Minimum direct gap among crystals of space group P3m1 that contain nitrogen

Goal: find, among 10 crystals of space group P3m1 that contain nitrogen, a crystal whose minimum direct gap is within 0.09 eV of 1.34 eV. The minimum direct gap of each candidate is calculated separately with LDA in SIESTA. Already available is the mean atomic mass of every candidate, as shown below.

| candidate | mean atomic mass (u) |
|---|---|
| YAlN2 | 36.0 |
| AlGa5N6 | 38.3 |
| AlIn3N4 | 53.4 |
| ScAl5N6 | 22.0 |
| Al5InN6 | 27.8 |
| ScInBN3 | 35.4 |
| ScAlInN3 | 38.1 |
| Y2AlInN4 | 47.0 |
| In3BN4 | 51.4 |
| YScGaN3 | 40.9 |

Earlier results show a trend for crystals of space group P3m1 that contain nitrogen. Those whose mean atomic mass is higher mostly have a smaller minimum direct gap, and this guides the selection.

We start with AlGa5N6: 2.45 eV.

Too high. Next is In3BN4, whose mean atomic mass is higher at 51.4 u. Result: 0.30 eV.

The last two results, on a straight line, place the target near a mean atomic mass of 45.1 u. We take Y2AlInN4, the closest of the rest at 47.0 u, and obtain 1.33 eV.

With this result the crystal in question is found, after three runs.